Which of the 15 crystals of two elements has a band gap of 2.75 eV, to within 0.20 eV? Calculations with PBE+D3 in CP2K 2026.2 answer this, taking one candidate at a time.

For every candidate the mean atomic mass is available in advance:

| candidate | structure | mean atomic mass (u) |
|---|---|---|
| LaAs | rock salt | 107 |
| GaH3 | Fd-3m | 18 |
| CdBr2 | R-3m | 91 |
| SiO2 | Fddd | 20 |
| GaSb | zinc blende | 96 |
| SnO2 | Pa-3 | 50 |
| CaBr2 | fluorite | 67 |
| LaIn3 | Cu3Au type | 121 |
| RbBi2 | cubic Laves | 168 |
| InN | zinc blende | 64 |
| InSe | P-6m2 | 97 |
| GaBi | zinc blende | 139 |
| Mg3P2 | Pn-3m | 27 |
| MgAl7 | P-6m2 | 27 |
| SnS2 | Fd-3m | 61 |

Earlier results for crystals of two elements show that those with a higher mean atomic mass mostly have a smaller band gap. This guides the choice of the next candidate. SiO2 is calculated first. Its band gap is 6.83 eV. Too high. Next: LaIn3, with a higher mean atomic mass (121 u). Result: 0.00 eV. A straight line through the last two results puts the target at a mean atomic mass of about 80 u. Of the crystals left, CdBr2 comes nearest, with 91 u, and gives 2.73 eV. This is the crystal sought. The search is complete after three runs.